Can one of 13 crystals that contain germanium reach a formation energy of −0.3510 eV/atom? A match within 0.0400 eV/atom counts. We test candidates one after another with PBEsol, run in VASP 6.6.1. For each candidate, the volume per atom comes from earlier calculations. They are listed here.

| candidate | volume per atom (Å³) |
|---|---|
| Ge3Sn3P5N3 (P-6) | 19.574 |
| ZrGe3O8 (C222) | 11.453 |
| HgGeSe2 (Pmn2_1) | 23.516 |
| TaVSi2Ge2 (C2) | 14.355 |
| W2Mo2Si5Ge3 (Amm2) | 13.922 |
| SiGe2C (R3m) | 15.314 |
| Cd2Ge2Bi2AsP (C2) | 28.286 |
| VMoSi3Ge (Amm2) | 13.357 |
| Ir4SiGe3 (Pm) | 15.092 |
| GeSnPb2 (R3m) | 34.558 |
| TiVGe (I4/mmm) | 14.651 |
| CoPt4Ru2Si2Ge2 (P3m1) | 14.838 |
| Si3Ge11 (R3m) | 22.100 |

Earlier results for crystals that contain germanium show a pattern. Those with a larger volume per atom mostly have a higher formation energy. This guides the choice of the next candidate.

1. We start with Cd2Ge2Bi2AsP. The result is 0.1049 eV/atom.
2. To bring the value down, we need a smaller volume per atom. HgGeSe2 has 23.516 Å³ and gives −0.1446 eV/atom.
3. Draw a straight line through the last two points. It reaches the target at a volume per atom of roughly 19.570 Å³. Ge3Sn3P5N3, at 19.574 Å³, is the closest match left. It gives 0.3496 eV/atom.
4. Against expectation, Ge3Sn3P5N3 moved the value away from the target. The volume per atom is only part of the story. We keep looking. To bring the value down, we need a smaller volume per atom. ZrGe3O8 has 11.453 Å³ and gives −2.0970 eV/atom.
5. A linear estimate points to a volume per atom near 17.248 Å³. The nearest remaining candidate is SiGe2C, with 15.314 Å³. Its result is 0.4561 eV/atom.
6. A straight line through the last two results puts the target at a volume per atom of about 14.093 Å³. Of the crystals left, W2Mo2Si5Ge3 comes closest, at 13.922 Å³. It gives −0.3533 eV/atom.

This is the crystal the search was looking for.